To identify which of 13 crystals that contain selenium reaches a band gap of 0.21 eV within 0.03 eV, the band gap is calculated candidate by candidate with PBEsol as implemented in CP2K.

The following table lists the candidates together with their formation energy, taken from earlier calculations.

```
candidate            formation energy (eV/atom)
LiBiSe3 (R-3c)                           -0.237
Cr3Ag2TeSe5S (P31m)                      -0.302
Zn2Pb6Se5S3 (Pm)                         -0.528
YCuSeO (R3m)                             -1.779
NaLiSe2 (P3m1)                           -0.784
Cd2HgSeS2 (Imm2)                         -0.484
Pb5TeSe4 (C2/m)                          -0.511
Al2SeS (Pmn2_1)                          -0.688
Cd2SeS (Pmc2_1)                          -0.601
Pb3Te2Se (C2/m)                          -0.424
GeSb2Te2Se2 (Imm2)                       -0.096
Sc2GeTe2Se2 (R-3m)                       -0.542
ZnSnSe2 (R-3m)                           -0.388
```

In earlier results for crystals that contain selenium, crystals with a higher formation energy were mostly found to have a smaller band gap, and this was taken into account in choosing the next candidate. The first crystal examined is Cd2SeS, and its band gap is 0.72 eV. To lower the result, a crystal with a higher formation energy is selected: LiBiSe3 (-0.237 eV/atom). Its calculation yields 0.00 eV. A straight-line estimate through the latest two results gives a formation energy of about -0.343 eV/atom. Of the candidates not yet calculated, Cr3Ag2TeSe5S lies nearest, at -0.302 eV/atom, and yields 0.00 eV. To raise the result, a crystal with a lower formation energy is selected: Pb5TeSe4 (-0.511 eV/atom). Its calculation yields 0.23 eV. The target of 0.21 eV is reached within the tolerance, and the search was completed after four runs with this crystal.